**Finding the strain along [001] under uniaxial stress that gives RuO2 (rutile) a chosen transverse strain**

The strain along [001] under uniaxial stress is varied until the transverse strain of RuO2 (rutile) comes to −0.26 %, within 0.03 %. The runs use PET-MAD-S 1.6 in UPET 0.3.1. A run can be set up at -1, -0.5, +0.5 and +1 %, but not at any other setting.

The first run, at +0.5 %, gives −0.19 %.

The current result is too high, and a crystal that is stretched in one direction usually shrinks across it. The search therefore continues with +1 %, which gives −0.35 %. Both +0.5 % and +1 % fall outside the tolerance, although the target of −0.26 % lies between their results. They are neighbours, so no setting remains between them. The nearest result is that of +0.5 %, −0.19 %. A straight line through the two results meets the target near +0.72 %.